Aim of this series: the pressure giving Si2Ge2SnC (P3m1) a volume per atom of 18.63 Å³ within 0.10 Å³, found from runs with r2SCAN in GPAW 26.7.0. We could run the calculations at 0, 5, 10 and 15 GPa, and at no other settings.

A first calculation at 15 GPa gave 17.20 Å³. So far the result was too low. It is known that pressure lowers the volume per atom. On that basis 5 GPa was chosen next. It gave 18.64 Å³. This result was close enough to the target of 18.63 Å³, within the tolerance, and the search was finished. For exactly 18.63 Å³, interpolation between the runs gave a setting of about 5.07 GPa.